## Looking for a target effective electron mass among crystals of space group Amm2

Which of these 9 crystals of space group Amm2 has an effective electron mass of 0.51 mₑ, within 0.01 mₑ? We'll check them one by one, using PBE+U in SIESTA. Earlier calculations gave the minimum direct gap for every candidate. The table lists them.

```
candidate   minimum direct gap (eV)
ZrTiPb2O6                      2.33
Ba2TiSnO6                      1.85
Zr2HfPb3O9                     2.78
Zr2TiPb3O9                     2.72
BaSrZr2O6                      3.36
Ba2ZrTiO6                      2.94
Zr2SnPb3O9                     2.77
HfTiPb2O6                      2.37
TiSnPb2O6                      1.66
```

Earlier results for crystals of space group Amm2 show a pattern. Those with a larger minimum direct gap mostly have a larger effective electron mass. We use that to pick the next candidate.

We start with BaSrZr2O6. Its effective electron mass comes out at 0.55 mₑ. Too high. So next we want a smaller minimum direct gap. That's Ba2ZrTiO6, at 2.94 eV. It gives 1.66 mₑ. That's the wrong way for Ba2ZrTiO6, even though the rule of thumb said otherwise. So the minimum direct gap isn't everything. The search goes on. Since the value lies above the target, the search picks TiSnPb2O6, whose minimum direct gap of 1.66 eV is smaller. It gives 0.51 mₑ. So this is the crystal we were looking for.